The volume per atom of NiPdSi2 (Pmn2_1) depends on the strain along [010] under uniaxial stress. We look for the setting that gives 13.631 Å³, within 0.010 Å³. Each run uses PBE in VASP 6.6.1. We restrict the search to the settings we can compute, which are -4.5, -3, -1.5 and 0 %.

Run one uses 0 % and yields 13.709 Å³. Physics points the way here: stretching a crystal usually gives it more volume. With the value too high, we pick -3 %. The result is 13.566 Å³.

We draw a straight line through the last two results. It hits the target near -1.6 %. We run at -1.5 %, the closest setting, and get 13.636 Å³. This meets the target of 13.631 Å³. The search ends.